This search concerns ZnCdSeS (P3m1): which biaxial strain in the (0001) plane brings its density to 5.384 g/cm³, within 0.008 g/cm³? Each run is a calculation with LDA in GPAW 26.7.0. The available settings are limited to -2.25, -1.5, -0.75 and 0 %, and no runs can be made at other values.

Starting at -1.5 %, the result is 5.439 g/cm³. As stretching a crystal usually lowers its density, and the present result is too high, the setting -0.75 % lies on the appropriate side. Its run gives 5.386 g/cm³. Since this is within the tolerance, the search is closed, having taken two runs in total.